Setting the mean nearest-neighbour distance of Ba2TaBiO6 (R-3) by pressure

Target: a mean nearest-neighbour distance of 2.1667 Å ± 0.0020 Å for Ba2TaBiO6 (R-3). Setting varied: pressure. Method: r2SCAN in VASP. Runs are available only at 0, 3, 6, 9 and 12 GPa.

Run 1 at 9 GPa: 2.1422 Å. The current value is too low, and pressure usually brings the atoms closer together. This points to 6 GPa as the next setting. It gives 2.1533 Å.

The last two results, joined by a straight line, point to about 2.4 GPa. We run the nearest available setting, 3 GPa, and obtain 2.1653 Å. This meets the target of 2.1667 Å within the allowed deviation. No further runs are needed.